### Which of the crystals of two elements has the wanted maximum zone-centre phonon frequency without LO shift

Calculations with MS2 in VASP, one candidate at a time, should find which of 9 crystals of two elements has a maximum zone-centre phonon frequency without LO shift of 209 cm⁻¹ within 10 cm⁻¹. We start from the mean atomic mass of each candidate, which the table gives:

| candidate | mean atomic mass (u) |
|---|---|
| SnSe (rock salt) | 98.8 |
| BaTe (rock salt) | 132.5 |
| Mg2Ge (antifluorite) | 40.4 |
| InAs (rock salt) | 94.9 |
| VC (rock salt) | 31.5 |
| ScN (rock salt) | 29.5 |
| Mg2Sn (antifluorite) | 55.8 |
| Mg2Si (antifluorite) | 25.6 |
| SiGe (zinc blende) | 50.4 |

To choose among the candidates, the search uses what earlier results show for crystals of two elements, namely that a higher mean atomic mass mostly comes with a lower maximum zone-centre phonon frequency without LO shift. For Mg2Si, the first candidate, the calculated maximum zone-centre phonon frequency without LO shift is 285 cm⁻¹. This is too high, so the next candidate has a higher mean atomic mass: Mg2Ge, with 40.4 u. It gives 255 cm⁻¹. From a straight line through the last two results, the target corresponds to a mean atomic mass of about 63.1 u. Of the crystals left, Mg2Sn (55.8 u) fits best and returns 214 cm⁻¹. That matches the target of 209 cm⁻¹, and the search stops after three runs.